Searching among films with (111) faces for a chosen ionisation energy

The search covers 12 films with (111) faces. The target is an ionisation energy of 5.65 eV with a tolerance of 0.10 eV, and each candidate is calculated singly with PBEsol in Quantum ESPRESSO.

The starting point is the band gap of each candidate, taken from earlier calculations. The table lists them.

| candidate | crystal structure | film | band gap (eV) |
|---|---|---|---|
| CaICl(111) | – | 8 Å, I at the surface | 4.22 |
| Na3AgO2(111) | – | 13 Å, Ag at the surface | 0.16 |
| Ag2O(111) | Pn-3m | 8.2 Å | 0.57 |
| Ca2OsH6(111) | Fm-3m | 12.4 Å | 2.69 |
| Ge4Cl(111) | – | 13 Å, H-capped, Cl at the surface | 0.19 |
| Cs2GeCl6(111) | Fm-3m | 5.9 Å | 2.47 |
| BaCl2(111) | fluorite | 8.4 Å | 5.45 |
| Cu2O(111) | Pn-3m | 9.7 Å | 0.58 |
| Si3F(111) | – | 9 Å, H-capped, F at the surface | 0.77 |
| MoO2(111) | – | 8 Å, O at the surface | 0.16 |
| Ge3Cl(111) | – | 10 Å, H-capped, Cl at the surface | 0.24 |
| CaClF(111) | – | 8 Å, F at the surface | 4.74 |

Earlier work on films with (111) faces links the band gap to the ionisation energy. Where the band gap is larger, the ionisation energy is mostly higher as well. This guides the selection. For the first candidate, Cu2O(111), the ionisation energy is 4.86 eV. Too low a value calls for a larger band gap. The candidate Cs2GeCl6(111), with 2.47 eV, is calculated next and gives 6.56 eV. The result is above the target. Moving to a smaller band gap leads to Si3F(111), whose band gap is 0.77 eV. The calculation gives 6.56 eV. The search ends without a match. The results so far and the rule that guided the search put the band gap of the wanted crystal between 0.58 eV and 0.77 eV. None of the untried candidates falls in that range. The closest result was that of Cu2O(111), at 4.86 eV.